This report follows a search among 10 crystals that contain titanium. The target is a Young's modulus of 367.04 GPa within 7.00 GPa, and we calculate each candidate with PET-OMAD-S in UPET.

Earlier calculations give the formation energy for each candidate, as the table lists.

\begin{tabular}{lrr}
\hline
candidate & structure & formation energy (eV/atom) \\
\hline
TiCu & R-3m & 0.0726 \\
Ti4TaNbRu6 & Amm2 & -0.5869 \\
HfTi2MoSi8 & Pm & -0.5654 \\
HfTi3CN & Amm2 & -1.0741 \\
TiAgIr2 & P4/mmm & -0.3115 \\
HfTi2V3N6 & C2/m & -1.5461 \\
HfTiGe2 & Pmma & -0.5266 \\
Ti2TaW3 & P3m1 & -0.0588 \\
Ti2Ru3MoSi3 & Amm2 & -0.7249 \\
Zr2TiOs3 & P-3m1 & -0.5216 \\
\hline
\end{tabular}

For crystals that contain titanium, earlier results show that the Young's modulus mostly falls as the formation energy rises, with a higher formation energy giving a lower Young's modulus. This steers the search. Our first calculation, for HfTi3CN, yields a Young's modulus of 304.12 GPa. The last value lies below the target, so the next candidate needs a lower formation energy. We choose HfTi2V3N6 (-1.5461 eV/atom), which gives 371.87 GPa. With this result the crystal matches 367.04 GPa, and the search stops after two runs.